## In-plane stress of LiIO3 (P6_3) as a function of biaxial strain in the (0001) plane

This search finds the biaxial strain in the (0001) plane that brings the in-plane stress of LiIO3 (P6_3) to -2.3 GPa, with a tolerance of 0.2 GPa. All runs were done with PBE in VASP 6.6.1. For this question, the choice is limited to -2, -1, +1 and +2 %, since those are the only settings at which runs are possible.

Run 1 is at +2 % and yields 1.8 GPa. At this point the result is too high. It is known that more stretching needs more tensile stress. Following that, the next run uses +1 %, and the value there is 1.0 GPa.

Fitting a straight line to the last two runs gives about -3.1 %. The nearest available setting, -2 %, yields -2.2 GPa. That meets the target within the tolerance, which ends the search after three runs.